Determination of the biaxial strain in the (010) plane at which AlGa2In2P5 (Cm) attains a target density

The aim was to find the biaxial strain in the (010) plane for which the density of AlGa2In2P5 (Cm) equals 4.08 g/cm³ to within 0.01 g/cm³. To this end, PBEsol calculations were run with VASP. The accessible settings are restricted to -2, -1, 0, +1 and +2 %, and no runs are possible at any other value.

A first calculation was made at 0 %, yielding 4.14 g/cm³.

So far the result is too high. It is known that stretching a crystal usually lowers its density. Accordingly, +1 % is chosen as the next setting, and 4.08 g/cm³ is obtained. The target is reached at +1 %, with 4.08 g/cm³. The search was thus completed after two runs.